Calculations with SCAN in VASP 6.6.1 tell us at which share of Al replaced by Ga the band gap of AlTe (single layer) equals 1.141 eV within 0.030 eV. We use crystal structures that r2SCAN relaxed beforehand. Only the settings 0, 25, 50, 75 and 100 % are available for a run, and the search stays within them.

We start at 75 % and obtain 1.258 eV.

We need a second point, because the value is too high and one run does not show the way. At 100 % we get 1.151 eV.

This meets the target of 1.141 eV within the tolerance, after two runs in total.